Finding the biaxial strain in the (100) plane at which Si5GeN8 (Pm) reaches a target density

The density of Si5GeN8 (Pm) should come to 3.59 g/cm³, within 0.01 g/cm³. Calculations in SevenNet with SevenNet-l3i5 show at which biaxial strain in the (100) plane this happens. Runs are possible only at -2.4, -1.6, -0.8 and 0 %.

At 0 %, the first result is 3.53 g/cm³. With the value too low, the search turns to -0.8 %, because stretching a crystal usually lowers its density. The run gives 3.56 g/cm³. By a straight line through the two latest runs, the target falls at about -1.60 %. The closest setting, -1.6 %, yields 3.60 g/cm³. The result is close enough to the target of 3.59 g/cm³. The search stops here.